Which of 15 point defects in crystals that contain nitrogen has a change in volume per atom of -1.6 %, within 0.2 %? The change in volume per atom is calculated with r2SCAN in VASP, one candidate at a time.

Previous calculations supply the distance to the site's neighbours for all candidates. They are collected in the following table.

```
candidate  crystal structure                      defect  mean distance to neighbours (Å)
CuCSN                    R3m                      25% Co                            1.888
Si3Ge3N8                  Pm  In-doped, cell of 28 atoms                            2.020
TiTaCN                   R3m   P-doped, cell of 28 atoms                            2.373
Y2Sc2InN5               R-3m                      20% Se                            2.715
Ga3PN2                    R3  Sn-doped, cell of 24 atoms                            2.342
B3PN2                   P3m1  Si-doped, cell of 24 atoms                            1.899
HfTiVN3                P-3m1                      25% Zr                            2.262
SiGeN2O                 P2_1                      25% As                            2.337
YIn3N4                 Pm-3m  Ge-doped, cell of 32 atoms                            2.584
YSc2Al2N5                R3m   O-doped, cell of 40 atoms                            2.239
In6PN5                  P3m1                    5.56% Sn                            2.122
HfTiCN                   R3m  Zr-doped, cell of 28 atoms                            2.275
Ti3CN2                 P-3m1  Sn-doped, cell of 24 atoms                            2.155
ZrN                rock salt                       25% C                            2.309
HfTiN2                  Pmmn  Ge-doped, cell of 32 atoms                            2.218
```

Earlier results for point defects in crystals that contain nitrogen show that those with a larger distance to the site's neighbours mostly have a larger change in volume per atom. This guides the choice of the next candidate.

Starting with Si-doped B3PN2, the change in volume per atom comes out as -0.3 %. The result is too high. With a smaller distance to the site's neighbours of 1.888 Å, CuCSN with 25% Co is next and gives -1.6 %. Its value matches the target of -1.6 % within the tolerance, so this is the crystal we were looking for.